## The thickness of a hydrogen-capped film with (110) faces that gives SiSn (zinc blende) a chosen band gap

The task is to find the thickness of a hydrogen-capped film with (110) faces that brings the band gap of SiSn (zinc blende) to 1.45 eV, within 0.03 eV. Each run uses PBE in SIESTA. Runs are possible at 6.4, 8.5, 10.6 and 12.7 Å only.

Starting at 12.7 Å, the calculation gives 0.91 eV.
The first result, from a setting at the end of the range, lies below the target. The remaining settings all lie on one side, and the search picks 8.5 Å from them. This run returns 1.20 eV.
The value moved toward the target without reaching it. A run further on, at 6.4 Å, gives 1.44 eV.
With this result inside the tolerance, the search concludes after three runs.

The runs above are summarized in the next table, in the order in which they took place.

| thickness (Å) | band gap (eV) |
|---|---|
| 12.7 | 0.91 |
| 8.5 | 1.20 |
| 6.4 | 1.44 |